Among 11 crystals of two elements, I searched for one with a density within 0.600 g/cm³ of 8.160 g/cm³, calculating the candidates one at a time with LDA in SIESTA 5.4.2.

Below, each candidate is listed with its known mean atomic mass.

| candidate | structure | mean atomic mass (u) |
|---|---|---|
| Ti3Sn | P6_3/mmc | 65.58 |
| Ge2Sn | I4_1/amd | 87.99 |
| Si3N4 | P31c | 20.04 |
| CuAu3 | Cu3Au type | 163.61 |
| W3Mo | P2/m | 161.87 |
| WB2 | P6/mmm | 68.49 |
| AlP | wurtzite | 28.98 |
| Si3C | Fmm2 | 24.07 |
| NbO | Pm-3m | 54.45 |
| GaS | rock salt | 50.89 |
| MnFe | CsCl type | 55.39 |

For crystals of two elements, earlier results indicate that a higher mean atomic mass mostly goes with a higher density, and I chose the candidates with this in mind. The first candidate is CuAu3, and its density comes out as 17.688 g/cm³. That is too high, so I turned next to a crystal with a lower mean atomic mass: Ge2Sn, whose mean atomic mass is 87.99 u. It gives 5.517 g/cm³. That is too low, so I turned next to a crystal with a higher mean atomic mass: W3Mo, whose mean atomic mass is 161.87 u. It gives 17.458 g/cm³. Outcome of the search: no crystal found. Judging from the results and the rule I followed, the mean atomic mass of the wanted crystal should lie between 87.99 u and 161.87 u, yet no remaining candidate has a value there. Closest result: Ge2Sn, 5.517 g/cm³.